Among 9 crystals of three elements, I searched for one whose band gap equals 6.877 eV to within 0.100 eV, using LDA+U calculations in Elk, one candidate at a time. Before these calculations, I relaxed all structures with PBEsol. The following table lists the mean atomic mass of each candidate, which was known before the search.

| candidate | mean atomic mass (u) |
|---|---|
| CuInS2 (P-4m2) | 60.62 |
| PbZrO3 (cubic perovskite) | 69.28 |
| KZnF3 (cubic perovskite) | 32.29 |
| KMgF3 (cubic perovskite) | 24.08 |
| CdZnS2 (P-4m2) | 60.48 |
| SnPbO3 (cubic perovskite) | 74.78 |
| PbTiO3 (cubic perovskite) | 60.61 |
| HfPbO3 (cubic perovskite) | 86.74 |
| KCdF3 (cubic perovskite) | 41.70 |

For crystals of three elements, earlier calculations show that the band gap mostly falls as the mean atomic mass rises: a higher mean atomic mass usually comes with a smaller band gap. This guided my choice.

The first candidate is PbZrO3, whose band gap comes out as 2.313 eV. The value is below the target. Moving to a lower mean atomic mass, I calculated KMgF3, whose mean atomic mass is 24.08 u, and found 6.931 eV. The search therefore ends here, with this crystal as the one sought.